The strain along [001] under uniaxial stress at which AlInSbP (Pmm2) reaches a target minimum direct gap

The minimum direct gap of AlInSbP (Pmm2) is to be brought to 0.430 eV, within 0.009 eV, by adjusting the strain along [001] under uniaxial stress. Each setting is calculated with PBEsol+D3(BJ) using SIESTA 5.4.2. Calculations are available only at the following settings: -1.2, 0, +1.2 and +2.4 %.

The first run, at 0 %, gives 0.448 eV. Too high so far. To find out which way to move, a second run is made at +2.4 %, and it yields 0.352 eV. Since the target falls between the values at 0 % and +2.4 %, +1.2 % is tried next. It gives 0.401 eV. Between the adjacent settings 0 % and +1.2 % the result passes through the target of 0.430 eV, but neither value is within the tolerance, so no setting is found. Of the two, 0 % comes closest, at 0.448 eV. By linear interpolation the target corresponds to approximately +0.5 %.